At which biaxial strain in the (001) plane does WO3 (ReO3 type) reach a mean nearest-neighbour distance of 1.9061 Å, within 0.0010 Å? We settle this with rSCAN calculations done in VASP. The setup allows runs at -1, -0.5, 0, +0.5 and +1 % only, and nothing in between.

Our first calculation was done at 0 %. It gives 1.9018 Å. Our current value was too low. Physics helps here: stretching a crystal usually moves its atoms apart. That fixes the side of the next setting, +0.5 %, and the run there gave 1.9059 Å. That meets the target of 1.9061 Å within the tolerance, which ends the search after two runs.